Looking among crystals of space group P-3m1 for one with a given maximum zone-centre phonon frequency without LO shift

The search covers 11 crystals of space group P-3m1, looking for a maximum zone-centre phonon frequency without LO shift of 232 cm⁻¹ within 20 cm⁻¹, and each candidate is calculated individually with PBE in the unnamed plane-wave code. The candidates and their volumes per atom, as obtained in earlier calculations, are as follows:

```
candidate   volume per atom (Å³)
ZrCrN2                      10.8
Sr3CaNb2O9                  14.6
Hf3Al2W3C4                  13.6
ZrWN2                       11.2
SrCd2P2                     24.3
BaCaGa4P4                   22.8
Ru2W                        14.9
Hg2PbSe2S                   25.0
Ti3Al2W3C4                  12.4
Zr3Al2W3C4                  13.8
Mg3ZrSn2O9                  13.8
```

In earlier results for crystals of space group P-3m1, those with a larger volume per atom have mostly had a lower maximum zone-centre phonon frequency without LO shift, and this guides the choice here.

The first candidate is Ti3Al2W3C4, and its maximum zone-centre phonon frequency without LO shift comes out at 707 cm⁻¹.

That is too high, so the next candidate should have a volume per atom that is larger: SrCd2P2, with 24.3 Å³. It gives 243 cm⁻¹.

This is the crystal we were looking for, so the search stops here.